**The thickness of a film with (001) faces required for a prescribed density of states near the Fermi level in Pt2Mo (Immm)**

The aim is to find the thickness of a film with (001) faces at which the density of states near the Fermi level of Pt2Mo (Immm) equals 0.836 states/eV per atom to within 0.020 states/eV per atom. I use r2SCAN calculations carried out with GPAW. For this question I was limited to 4.1, 8.3, 12.4 and 16.5 Å.

A first calculation at 4.1 Å results in 1.730 states/eV per atom.
My first result, obtained at one limit of the settings, exceeded the target. With only one direction left to explore, I ran 8.3 Å next and obtained 0.899 states/eV per atom.
The last step went in the right direction but not far enough, so I continue to 12.4 Å. This gives 0.843 states/eV per atom.
This is close enough to 0.836 states/eV per atom to meet the tolerance, and I stopped there.